Among 10 films with (110) faces that contain iron, a crystal is sought with a surface energy of 1.666 J/m², within a tolerance of 0.030 J/m². The surface energy of each candidate is calculated in turn with MEAM, using LAMMPS.

Earlier calculations provide the mean nearest-neighbour distance for every candidate, as given in the following table.

| candidate | crystal structure | film | mean nearest-neighbour distance (Å) |
|---|---|---|---|
| MnFeNi2(110) | P4/mmm | 5.6 Å | 2.465 |
| FeCoNi2(110) | Pmm2 | 8.1 Å | 2.460 |
| FePd(110) | P4/mmm | 7.6 Å | 2.615 |
| Fe5Co2(110) | C2/m | 11.5 Å | 2.416 |
| FePd3(110) | Pmmm | 6.7 Å | 2.692 |
| Fe4Co(110) | I4/m | 9.0 Å | 2.461 |
| Fe3Ni(110) | Fm-3m | 4.0 Å | 2.420 |
| Fe2CoNi(110) | Pmmm | 4.1 Å | 2.426 |
| AlFe(110) | CsCl type | 16.3 Å | 2.500 |
| Fe3Co2Ni(110) | P4/mmm | 4.1 Å | 2.413 |

Among films with (110) faces that contain iron, a larger mean nearest-neighbour distance has in earlier results mostly gone together with a lower surface energy. The search draws on this tendency.

The first candidate is MnFeNi2(110), for which the surface energy comes out as 1.935 J/m². Being too high, this value points to a crystal with a larger mean nearest-neighbour distance. AlFe(110), with 2.500 Å, is calculated next and gives 1.667 J/m². Accordingly, this is the crystal that was looked for, and no further candidates need be examined.